The aim is to identify which of 10 crystals of space group R-3m has a longitudinal speed of sound of 6.661 km/s, to within 0.100 km/s. The longitudinal speed of sound is calculated with MACE-MPA-0 in MACE 0.3.16, one candidate at a time. Previous calculations have established the mean nearest-neighbour distance of each candidate. The table below presents these values.

| candidate | mean nearest-neighbour distance (Å) |
|---|---|
| Y3In2N5 | 2.41 |
| HfGeO4 | 2.09 |
| ZrGeO4 | 2.09 |
| Ga4InN5 | 2.16 |
| SrPbSe2 | 3.14 |
| Zn2Ga3InO8 | 2.03 |
| NbV4N5 | 2.05 |
| MoSiN2 | 2.03 |
| NbAlC2 | 2.19 |
| LaCuPO | 2.37 |

The choice of candidates draws on earlier results for crystals of space group R-3m, which indicate that a larger mean nearest-neighbour distance mostly goes together with a lower longitudinal speed of sound.

As the first candidate, LaCuPO is calculated, yielding a longitudinal speed of sound of 5.459 km/s.

The result is below the target, which points to a crystal with a smaller mean nearest-neighbour distance. For ZrGeO4, with a mean nearest-neighbour distance of 2.09 Å, the value obtained is 7.113 km/s.

A straight line through the last two results places the target at a mean nearest-neighbour distance of about 2.17 Å. Of the remaining candidates, Ga4InN5 comes nearest, with 2.16 Å, and it gives 6.671 km/s.

As this value is within the tolerance of the target, the search is concluded, and this crystal is the one sought.